The density of ZrHfO4 (Cmmm) should come to 4.779 g/cm³, within 0.100 g/cm³. The question is which share of O replaced by S achieves this. Runs with PBE in GPAW 26.7.0 are used to find out. Settings are fixed in advance. They are 0, 25, 50, 75 and 100 %, and runs are possible at these only.

At 50 %, the first calculation gives 5.879 g/cm³.

That is too high. The direction is not yet known. A second run goes at 0 %. It gives 7.144 g/cm³.

A straight line through the last two runs reaches the target at about 93 %. The nearest available setting is 100 %. It gives 4.757 g/cm³.

That is close enough to 4.779 g/cm³. No further runs are needed.

This table repeats each run described above. The rows keep the original order.

| share replaced (%) | density (g/cm³) |
|---|---|
| 50 | 5.879 |
| 0 | 7.144 |
| 100 | 4.757 |